This search looks for the biaxial strain in the (100) plane at which La4TeSO4 (Cmmm) has a mean nearest-neighbour distance of 2.559 Å, within 0.001 Å. Each run uses PBEsol in the unnamed code. Runs are available only at -0.8, 0, +0.8 and +1.6 %.

The first run, at 0 %, gives 2.568 Å.

The last result was too high. The next setting was chosen on the side indicated by a known effect. That effect is that stretching a crystal usually moves its atoms apart. With -0.8 %, the value is 2.558 Å.

The target of 2.559 Å is reached within the tolerance. The search ends here after two runs.

By interpolation, the setting for exactly 2.559 Å is about -0.720 %.